Here is our question. Which of 12 crystals of space group Imm2 has a Debye temperature of 371.95 K, within 10.00 K? We calculate the Debye temperature for one candidate at a time, using PET-OMat-S in UPET.

The mean atomic mass does not need to be calculated. The table below gives it for every candidate.

```
candidate   mean atomic mass (u)
Zn4CdTe4Se                  96.3
TaNbAs2                    105.9
NiCuRh                      75.0
Hf2SiSnO8                   52.6
GaInBN3                     39.6
NbWMo2                     117.2
Al5As2P3                    37.8
CoIrRuSi6                   57.9
In3Sb2P                    103.2
Ta5NbC2N4                   89.8
Al4InSb5                    83.2
Ge9Pb                       86.1
```

The mean atomic mass is a good guide here. For crystals of space group Imm2, earlier results show that a higher mean atomic mass mostly means a lower Debye temperature. We choose candidates with this in mind. Let us begin with Ta5NbC2N4. Its Debye temperature is 533.25 K. This result is too high. So we pick a crystal with a higher mean atomic mass. We choose NbWMo2, whose mean atomic mass is 117.2 u. It gives 378.31 K. This is the crystal we were looking for. The search stops here.